## Finding the right pressure for the lattice parameter c of SiGeO4 (C2)

At what pressure does the lattice parameter c of SiGeO4 (C2) reach 8.0914 Å, within 0.0300 Å? Calculations with PBEsol in the unnamed code answer the question. The calculations could be run only at 0, 3, 6 and 9 GPa.

The search begins at 0 GPa, which gives 8.4568 Å. The value stands too high at this point. Because pressure usually shortens the lattice parameters, the right move is clear. The search goes to 3 GPa. There it finds 8.0935 Å. That counts as a match for 8.0914 Å. The search stops after two runs.